To find the biaxial strain in the (0001) plane that gives Al4C3 (R-3m) a volume per atom of 11.54 Å³ (within 0.02 Å³), I ran UPET with PET-MAD-S 1.6 at several settings. We can only run it at -0.5, 0, +0.5 and +1 %.

At +0.5 %, the result was 11.63 Å³.

The value is too high. From physics, stretching a crystal usually gives it more volume. So the next run uses 0 %. The result is 11.53 Å³.

This lies within the tolerance of the target. The search took two runs.

Between the runs, an interpolation puts exactly 11.54 Å³ near +0.050 %.